Finding the biaxial strain in the (001) plane that gives KNiPS4 (P4_2/mnm) a specified effective electron mass

For KNiPS4 (P4_2/mnm), the biaxial strain in the (001) plane is sought at which the effective electron mass equals 1.11 mₑ within a tolerance of 0.01 mₑ. The calculations are done with r2SCAN in VASP. Only the settings 0, +1, +2 and +3 % are available for the runs.

The first run, at 0 %, gives 1.04 mₑ. The first run, at the extreme setting, gave a value that was too low, which leaves only one direction open. The run at +1 % comes next and yields 1.11 mₑ. This lies within the tolerance of the target value, and no further runs are needed.